## Selection of crystals of two elements by Debye temperature

Starting from 12 crystals of two elements, candidates were calculated one by one with MACE-MPA-0 in MACE 0.3.16 to find one with a Debye temperature of 244 K, within 10 K.

The following table lists the mean atomic mass of each candidate, which was known before any calculation.

```
candidate   structure  mean atomic mass (u)
CoCu             Amm2                 61.24
YAu         CsCl type                142.94
AlAs         wurtzite                 50.95
BaO2           I4/mmm                 56.44
LaSn3      Cu3Au type                123.76
GaIr        CsCl type                130.97
NbO2           I4_1/a                 41.63
V7Ni           I4/mmm                 51.91
Ru3O8            Cmmm                 39.20
Co3Mo      Cu3Au type                 68.19
PdTe2            Pa-3                120.54
ScCo5          P6/mmm                 56.60
```

In earlier results for crystals of two elements, those with a higher mean atomic mass mostly had a lower Debye temperature, and this trend guided the search. The search began with BaO2, whose Debye temperature came out as 346 K. The result was above the target, and the next candidate was chosen with a higher mean atomic mass. This was Co3Mo (68.19 u), which gave 517 K. Against expectation from the mean atomic mass, the result for Co3Mo moved away from the target. The search continued with other candidates. Being too high, this pointed to a crystal with a higher mean atomic mass. The choice was YAu, with 142.94 u, and it gave 210 K. A linear estimate from the last two results placed the target near a mean atomic mass of 134.66 u. The closest remaining candidate was GaIr, at 130.97 u, which gave 241 K. This crystal satisfied the target within the tolerance, and no further candidates were checked.